Which of 8 crystals that contain lithium has a band gap of 4.16 eV, within 0.10 eV? To find out, I calculated the band gap for one candidate at a time. I used mTASK in VASP. Before these calculations, all structures were relaxed with PBEsol. The following table gives the mean atomic mass of each candidate, which is already known.

| candidate | mean atomic mass (u) |
|---|---|
| LiO (P6_3/mmc) | 11.47 |
| LiNbO3 (C2/m) | 29.57 |
| LiMgBi (half-Heusler) | 80.08 |
| NaLiO2 (Cmcm) | 15.48 |
| Li6SeS2 (I4/mmm) | 20.53 |
| LiMgAs (half-Heusler) | 35.39 |
| Li2Mg2BiAs (P-4m2) | 57.73 |
| Li2ZnSiS4 (I-4) | 29.45 |

Earlier results for crystals that contain lithium show a trend. Those with a higher mean atomic mass mostly have a smaller band gap. We use this to guide the choice. The first candidate is LiMgBi. Its band gap comes out as 2.13 eV. This is too low. The next choice is LiMgAs, which has a lower mean atomic mass of 35.39 u. Its result is 2.66 eV. The last result is below the target. So I looked for a lower mean atomic mass. LiO has a mean atomic mass of 11.47 u and gives 4.24 eV. This crystal meets the target. No further candidates need to be checked.